### Finding a wanted band gap among crystals that contain nitrogen

I sought, among 9 crystals that contain nitrogen, a crystal with a band gap of 0.910 eV within 0.100 eV. The band gap was computed with rev-vdW-DF2 in CP2K, one candidate at a time. The geometries come from an earlier relaxation with PBEsol.

For each candidate the mean atomic mass is already known. It is listed in the following table.

| candidate | mean atomic mass (u) |
|---|---|
| NbVN2 (Cm) | 43 |
| Sc2AlIn2N5 (R3m) | 42 |
| Al7GaN8 (Pmm2) | 23 |
| TaN (WC type) | 97 |
| Re2N3F3 (C2) | 59 |
| ScInN2 (C2/m) | 47 |
| Ga3AlN4 (Cm) | 37 |
| Nb5N6 (P6_3/mcm) | 50 |
| Sc2AlInN4 (Cmmm) | 36 |

My choice is guided by earlier results for crystals that contain nitrogen, in which those with a higher mean atomic mass mostly show a smaller band gap.

1. A first calculation, for Nb5N6, gives 0.000 eV.
2. The result is below the target. Moving to a lower mean atomic mass, I took Sc2AlInN4, at 36 u, which gives 0.897 eV.

This is the crystal I was looking for, so the search ends here, after two runs.